We wish to determine the share of As replaced by P that brings the volume per atom of AlAsO4 (I-4) to 16.42 Å³, to within 0.04 Å³. The calculations are made in GPAW 26.7.0 with PBEsol. The calculations can be carried out only at the following settings: 0, 25, 50, 75 and 100 %.

Our starting point is 50 %, which gives 15.99 Å³. So far the result is too low. To find out which direction raises it, we try 100 % and obtain 15.60 Å³. Since the last step took us further from the target, we try 25 %, on the opposite side. The result is 16.20 Å³. The change went the right way but fell short. A further step, to 0 %, yields 16.44 Å³. This is within the tolerance of the target, so the search ends here after four runs. An interpolation between the runs suggests that the value of exactly 16.42 Å³ corresponds to roughly 2.1 %.